The aim is to find, among 14 crystals of space group I4/mmm that contain germanium, one whose density comes to 10.2 g/cm³, within 0.3 g/cm³. I ran PET-MAD-S 1.6 in UPET 0.3.1 for one candidate at a time.

I already had the mean atomic mass of each candidate. The list follows.

| candidate | mean atomic mass (u) |
|---|---|
| Ge2SnS3 | 60 |
| Ge5Te3S2 | 81 |
| LiHfGe | 86 |
| HfVGe | 101 |
| TiGe2 | 64 |
| CaCo2Ge2 | 61 |
| WGe2 | 110 |
| SiGe2 | 58 |
| ReGe2 | 110 |
| LaPd2Ge2 | 99 |
| LaRh2Ge2 | 98 |
| LaNi2Ge2 | 80 |
| ZnGe2H6 | 24 |
| HfCuGe | 105 |

I chose candidates using a trend from earlier results for crystals of space group I4/mmm that contain germanium. Within this group, a higher mean atomic mass is mostly accompanied by a higher density.

1. The first candidate was SiGe2. Its density came out as 5.3 g/cm³.
2. The result was below the target, so the next run was HfCuGe, with its higher mean atomic mass of 105 u. It gave 11.0 g/cm³.
3. The last two results place the target at a mean atomic mass of about 98 u on a straight line. Nearest among the remaining crystals is LaRh2Ge2 (98 u), which gave 8.7 g/cm³.
4. Following a straight line through the last two results leads to a mean atomic mass of about 103 u. I ran HfVGe, the nearest remaining candidate at 101 u, and obtained 10.2 g/cm³.

The value is close enough to 10.2 g/cm³, so this crystal is the one I wanted, found after four runs.